Goal: an in-plane stress of 1.829 GPa ± 0.200 GPa for SiGeSn (Cm), by varying the biaxial strain in the (001) plane. Calculations: PBE, VASP. The search is restricted to the settings -1.6, -0.8, +0.8 and +1.6 %.

Start at +0.8 %, which gives 0.890 GPa. So far the value is too low, and more stretching needs more tensile stress. This points to +1.6 %, giving 1.722 GPa. This lies within the tolerance. Done after two runs.